Calculations with r2SCAN in VASP are used to determine the strain along [010] under uniaxial stress at which TiO2 (C2/m) attains a band gap of 3.29 eV, to within 0.01 eV. Runs are possible at no settings other than -3, -2, -1 and 0 %, so the question can be answered only to within the spacing of this set.

A first calculation at -1 % yields 3.24 eV.

As the result is too low and one run is not enough to tell the direction, we try -2 % next, which gives 3.29 eV. The value is within the tolerance, so the search stops at this point.